**Search over biaxial strain in the (001) plane for a wanted net spin moment per atom in Fe2CoNi (Pmmm)**

Which biaxial strain in the (001) plane brings the net spin moment per atom of Fe2CoNi (Pmmm) to 1.18 μB within 0.01 μB? LDA runs in VASP 6.6.1 decide it. Runs are possible only at -2, -1, 0, +1 and +2 %.

Run 1, at 0 %, gives 1.14 μB.
Too low, and the direction is not yet known, so a second run at +2 %: 1.27 μB.
A straight line through the last two results points to about +0.6 %. +1 % is the nearest setting and gives 1.18 μB.
That meets the target of 1.18 μB within tolerance after three runs. Search complete.